## Target volume per atom across crystals of space group R3

Among 13 crystals of space group R3, one with a volume per atom of 13.43 Å³, within 0.40 Å³, is sought. Each candidate gets a separate SevenNet-0 calculation in SevenNet. Known mean atomic masses of the candidates:

```
candidate  mean atomic mass (u)
LiTi2InO6                 31.35
Sc2GaInS6                 46.68
Zn5CdO6                   44.61
Mg2ZrTiO6                 28.37
AlGa2InO6                 37.72
KNaBi2O6                  57.60
Zn2SiSnO6                 37.35
TaV2MoSe6                 85.26
GaIn3O6                   51.02
Sc2AlGaO6                 28.26
LuAl2GaO6                 39.47
ScRuBi2O6                 66.00
LiHf2InO6                 57.47
```

In earlier results for crystals of space group R3, those with a higher mean atomic mass mostly have a larger volume per atom. The choice of candidate follows this trend.

For KNaBi2O6, the first candidate, the volume per atom comes out as 16.57 Å³.

Above the target. Next is Zn5CdO6, whose mean atomic mass is lower at 44.61 u, giving 13.09 Å³.

The target is met by Zn5CdO6, at 13.09 Å³, after two runs.